This study searches for the biaxial strain in the (111) plane that brings the band gap of LiCl (rock salt) to 7.7 eV, to within 0.1 eV, using HSE06 calculations in Quantum ESPRESSO. Before these calculations, all structures were relaxed with PBEsol. Only the settings 0, +1, +2 and +3 % were available for the runs.

The first run, at 0 %, gives 7.9 eV.

The opening run sat at one end of the available settings, and the value it produced was too high. The remaining candidates all lie on one side, so +1 % comes next. Its result is 7.7 eV.

This meets the target of 7.7 eV within the tolerance, so the search stops after two runs.